This entry determines, by PBEsol+D3(BJ) calculations in SIESTA, the strain along [0001] under uniaxial stress at which BeO (wurtzite) attains a mean nearest-neighbour distance of 1.6427 Å within 0.0004 Å. For this question I am restricted to runs at -1.6, -0.8, 0, +0.8 and +1.6 %.

A first calculation at 0 % yields 1.6404 Å. I next try +1.6 %, because the current value is too low and stretching a crystal usually moves its atoms apart. The run gives 1.6427 Å. This meets the target of 1.6427 Å within the tolerance, so no further run is needed.